**Screening of films that contain mercury for a specified ionisation energy**

The aim was to find, among 15 films that contain mercury, a crystal whose ionisation energy equals 6.2 eV to within 0.1 eV. Each candidate was calculated in turn using PBEsol in GPAW. For reference, the previously calculated mean nearest-neighbour distance of each candidate is given in the table.

```
candidate         crystal structure                     film  mean nearest-neighbour distance (Å)
MgHg2SeS2(100)                I-4m2                    4.2 Å                                2.450
Cd5HgTe3Se3(010)                 Cm                   20.0 Å                                2.657
Zn2HgSe3(100)                  Imm2                    4.1 Å                                2.406
Hg2TeS(11-20)                   R3m                    6.6 Å                                2.575
Hg2TeSe(110)                 Pmc2_1                    7.8 Å                                2.644
MgHg2Te3(100)                 I-4m2                    6.9 Å                                2.765
CsYHgSe3(110)                  Cmcm                    4.1 Å                                2.729
CdHgTeSe(11-20)                 R3m                    6.7 Å                                2.652
HgSe(11-20)                wurtzite                    6.5 Å                                2.605
CdHgS2(11-20)                  P3m1                    4.1 Å                                2.441
Zn3HgS4(010)                     Cm                    3.9 Å                                2.268
HgS(110)                zinc blende                    4.2 Å                                2.464
Cd2HgTe2S(010)                 Imm2                    4.5 Å                                2.606
CdHg2Te3(010)                     –  14 Å, Te at the surface                                2.778
Cd2HgTeS2(11-20)               P3m1                    8.6 Å                                2.531
```

The selection relied on a trend seen in earlier results for films that contain mercury, in which a larger mean nearest-neighbour distance usually accompanies a lower ionisation energy. The search started with CdHgTeSe(11-20), yielding 5.3 eV. The result lies below the target. The next candidate, Zn3HgS4(010), has a smaller mean nearest-neighbour distance (2.268 Å) and gave 6.2 eV. This crystal thus satisfies the target of 6.2 eV and concludes the search.